# Which thickness of a film with (110) faces gives BN (zinc blende) the wanted ionisation energy

The task was to set the thickness of a film with (110) faces so that BN (zinc blende) had an ionisation energy of 6.458 eV, within 0.020 eV. Calculations with LDA in the unnamed plane-wave code answered it. We could run the calculations at 3.8, 7.6, 11.5 and 15.3 Å and at no other settings.

The first run was at 15.3 Å. It gave 6.937 eV. The first run had used the setting at one end of the range. Its result was too high. Only settings on one side were left. The next was 7.6 Å. It gave 6.824 eV. Still short of the target, but in the right direction. We continued to 3.8 Å, which gave 6.471 eV. The target was 6.458 eV, and this result fell within the tolerance. The search ended.